**Searching crystals that contain zirconium for a target density of states near the Fermi level**

We seek a crystal among 11 crystals that contain zirconium with a density of states near the Fermi level of 1.15 states/eV per atom, within 0.02 states/eV per atom. The density of states near the Fermi level is computed for one candidate at a time. The calculations use PBE in GPAW.

Each candidate's volume per atom was calculated before. The values are listed here.

```
candidate,volume per atom (Å³)
ZrWS2 (Pmm2),16.00
Zr2InCdNi (Cmmm),19.86
Zr2Al3Sn3 (P-4m2),20.71
ZrCdCu2 (Heusler),16.42
Zr2TaC3 (P-3m1),12.33
ScZrPd4 (F-43m),17.54
Zr3MoSi4 (Pm),16.79
Zr2Cu (I4/mmm),19.44
ZrTaGe2 (Pmmm),18.09
Cs2ZrAsP (Immm),41.29
ZrSi2Ge2C (P3m1),16.84
```

Earlier results for crystals that contain zirconium show a pattern. Those with a larger volume per atom mostly have a higher density of states near the Fermi level. This guides the choice. First candidate: Zr2Al3Sn3, with a density of states near the Fermi level of 0.53 states/eV per atom. This is too low. So a crystal with a larger volume per atom comes next. That is Cs2ZrAsP, with a volume per atom of 41.29 Å³. It gives 1.14 states/eV per atom. That is the crystal we wanted. The search took two runs.